For Al2SeS (single layer), we look for the biaxial strain in its plane at which the ionisation energy comes to 6.102 eV, within 0.008 eV. Each run is a calculation with LDA in CP2K. Calculations are available only at the following settings: 0, +1, +2 and +3 %.

At +3 %, the first calculation gives 5.940 eV. Since the first run already sat at one end of the range of settings and its value was too low, the remaining candidates all lie on one side of it. Of these, +1 % comes next, and it gives 6.048 eV. If we draw a straight line through the last two results, it meets the target near 0.0 %. We run at 0 %, the closest setting available, and obtain 6.104 eV. The search therefore ends after three runs, since the result is within the tolerance.

The table below lists all of these runs in the order in which they were made.

```
strain (%),ionisation energy (eV)
3,5.940
1,6.048
0,6.104
```